This section shows how the pressure needed for a density of 9.30 g/cm³ in WMoBr2N2 (P-6m2) can be found by calculation. We accept a deviation of 0.06 g/cm³ and use PBE+D3(BJ) in VASP 6.6.1. It should be kept in mind that runs are possible at 0, 5, 10, 15 and 20 GPa and at no other settings.

To begin with, we try 0 GPa, and the result is 8.93 g/cm³. The value so far is too low. We know that pressure raises the density, so the next setting to try is 5 GPa. It gives 9.33 g/cm³. The value agrees with the target of 9.30 g/cm³ within the tolerance, which concludes the search after two runs.